Our task is to find, among 11 crystals of three elements, a crystal whose effective hole mass is 0.80 mₑ, within 0.05 mₑ. We use LDA in GPAW and calculate one candidate after another. Here is the minimum direct gap for each candidate, as found in earlier calculations:

```
candidate     structure  minimum direct gap (eV)
Mg2PI              R-3m                     1.35
LiYSe2             R-3m                     2.50
AlGa3Sb4          P-43m                     0.40
CdPbTe2            P3m1                     1.29
RbScSe2            R-3m                     1.88
BeHgS2            P-4m2                     1.12
Si2N2O           Cmc2_1                     4.99
HfNiSi     half-Heusler                     1.05
ZrGeO4             Cmmm                     1.42
NaGaTe2           I-42d                     1.47
CsLuS2             R-3m                     2.38
```

Here is a helpful pattern from earlier results: among crystals of three elements, the minimum direct gap and the effective hole mass mostly rise together. So we let the minimum direct gap guide our choice.

1. First we calculate CsLuS2 and get an effective hole mass of 0.46 mₑ.
2. That is too low, so next we try a crystal with a larger minimum direct gap: LiYSe2, whose minimum direct gap is 2.50 eV. It gives 0.58 mₑ.
3. To bring the value up, we go to a crystal with a larger minimum direct gap: Si2N2O, at 4.99 eV. This gives 2.46 mₑ.

This search ends without finding the crystal we wanted. According to the results so far and the rule we used to choose candidates, its minimum direct gap should lie between 2.50 eV and 4.99 eV. None of the untried candidates has a minimum direct gap in that range. Over all three runs, the closest result was the one for LiYSe2, at 0.58 mₑ.